**Search for a target volume per atom among crystals of space group Pmm2 that contain selenium**

The aim is to find, among 8 crystals of space group Pmm2 that contain selenium, one with a volume per atom of 32.49 Å³ to within 0.30 Å³. Candidates are calculated one after another using LAK in VASP 6.6.1.

Listed below is the mean atomic mass of each candidate, known before the search.

| candidate | mean atomic mass (u) |
|---|---|
| CdHgTeSe | 129.89 |
| CdPbSeS | 107.66 |
| MgZnTeSe | 74.06 |
| MgCdSeS | 61.94 |
| ZnCdSeS | 72.21 |
| MgZn3Se4 | 67.04 |
| CdHgSeS | 106.01 |
| MgHgTeSe | 107.87 |

Guided by earlier results for crystals of space group Pmm2 that contain selenium, in which a higher mean atomic mass mostly came with a larger volume per atom, the search picks its candidates accordingly.

The first candidate is MgZnTeSe, with a calculated volume per atom of 28.63 Å³. This is too low, so a crystal with a higher mean atomic mass comes next: CdHgSeS, whose mean atomic mass is 106.01 u. It gives 28.98 Å³. A higher mean atomic mass is needed after this low result, and CdHgTeSe, at 129.89 u, is calculated next, giving 34.29 Å³. The value is above the target. Moving to a lower mean atomic mass, the search turns to MgHgTeSe (107.87 u), which gives 32.44 Å³. With this value inside the tolerance, the search is complete after four runs.